This search looks for the biaxial strain in the (0001) plane that brings the density of GaNi6Sn (P-6m2) to 8.885 g/cm³ within 0.020 g/cm³, using GPAW with PBE. The set of settings that can be run is fixed to 0, +1.2, +2.4 and +3.6 %.

Our first setting is +1.2 %, which gives 9.010 g/cm³. We know that stretching a crystal usually lowers its density. With the current value too high, the workflow steps to +3.6 % and obtains 8.757 g/cm³. Going by a straight line through the two latest results, the target should be at roughly +2.4 %. So we take +2.4 %, the nearest available, and obtain 8.881 g/cm³. This meets the target within the tolerance. The search took three runs in total.